Using PBEsol in SIESTA 5.4.2, candidates from 10 crystals of 5 elements are calculated one after the other until one has a band gap within 0.1 eV of 1.9 eV. The table below collects the formation energy of each candidate, known from previous calculations.

| candidate | formation energy (eV/atom) |
|---|---|
| Al2Ga3Sb3AsP (Cm) | −0.219 |
| ZnCdHg3Te4Se (Cm) | −0.201 |
| MgGaInSnN4 (Pm) | −0.463 |
| SrCaLi4Nb4O14 (Amm2) | −2.914 |
| BaZrHfPbO6 (Pmmm) | −3.084 |
| ZnCd3HgTe4Se (C222) | −0.273 |
| AlGaIn5BP8 (Pm) | −0.163 |
| Sc2AlGaSiO8 (Cm) | −2.997 |
| SrCaScReO6 (R-3m) | −2.827 |
| ZrSnTeSeS2 (Cc) | −0.835 |

For crystals of 5 elements, past results show a higher formation energy usually together with a smaller band gap. Candidates are picked accordingly.

1. A first calculation on MgGaInSnN4 returns 0.5 eV.
2. Below target, so the next pick is SrCaScReO6, whose formation energy, −2.827 eV/atom, is lower. Result: 0.0 eV.
3. SrCaScReO6 moves the value away from the target, contrary to the rule of thumb. The formation energy alone does not decide the outcome, so the search continues. With the value too low, Sc2AlGaSiO8 comes next for its lower formation energy of −2.997 eV/atom, and it gives 3.5 eV.
4. With the value too high, SrCaLi4Nb4O14 comes next for its higher formation energy of −2.914 eV/atom, and it gives 1.9 eV.

Close enough to 1.9 eV. This crystal is the one, found after four runs.